Calculations with CHGNet 0.3.0 in the chgnet package serve to locate the biaxial strain in the (0001) plane at which Ti3NiCu2S8 (R-3m) reaches an in-plane stress of -0.98 GPa, within 0.20 GPa. Runs are possible at -1.6, -0.8, +0.8 and +1.6 % only, so the answer has to be one of these settings.

With the setting at -1.6 %, the first result is -1.91 GPa.

The value so far is too low. Since more stretching needs more tensile stress, the next setting is -0.8 %, which gives -0.93 GPa.

That result lies close enough to -0.98 GPa, so no further run is needed.